Which biaxial strain in the (0001) plane gives GePbCS (P3m1) the wanted density

The target is a density of 6.76 g/cm³ for GePbCS (P3m1), within 0.01 g/cm³, and the setting to find is the biaxial strain in the (0001) plane. The runs used PBE+D3(BJ) in VASP. The available settings for runs are -1.5, -1, -0.5 and 0 %, and no others.

At 0 %, the first run gives 6.71 g/cm³. The value so far is too low. Since stretching a crystal usually lowers its density, the next run was −1 %, which gave 6.82 g/cm³. From a straight line through the last two points, the target falls at about −0.45 %. At −0.5 %, the nearest setting, the result is 6.76 g/cm³. This meets the target of 6.76 g/cm³ within the tolerance, and the search stops after three runs.

Here are the runs, in the order in which they were made:

```json
[
  {"strain (%)": 0, "density (g/cm³)": 6.71},
  {"strain (%)": -1, "density (g/cm³)": 6.82},
  {"strain (%)": -0.5, "density (g/cm³)": 6.76}
]
```